The density of BaS2 (C2/c) depends on the biaxial strain in the (001) plane. The aim is a value of 4.03 g/cm³, within 0.01 g/cm³. The runs use PET-OMAD-S+D3(BJ) in UPET. Calculations are available only at 0, +1, +2 and +3 %.

Run 1 is at 0 % and gives 4.10 g/cm³. A result that is too high calls for a change of setting. The change is chosen because stretching a crystal usually lowers its density. +1 % is taken next. It yields 4.06 g/cm³.

The straight line through the last two points gives +1.7 %. The nearest possible setting is +2 %. There the value is 4.03 g/cm³. This is within the tolerance. The search ends here.